Finding the biaxial strain in the (001) plane that gives NiCu2Ag3Sn2 (Pm) a chosen density

Using PBE in VASP, we vary the biaxial strain in the (001) plane for NiCu2Ag3Sn2 (Pm) until its density comes to 9.334 g/cm³, within 0.005 g/cm³. Runs are possible only at the following settings: -2.25, -1.5, -0.75 and 0 %.

The first run, at 0 %, gives 9.254 g/cm³. Our value is too low. It is known that stretching a crystal usually lowers its density. Following that, we try -0.75 % and obtain 9.301 g/cm³. A straight line through the last two runs reaches the target at about -1.28 %. The nearest available setting is -1.5 %, which gives 9.334 g/cm³. That is within the tolerance, which ends the search after three runs.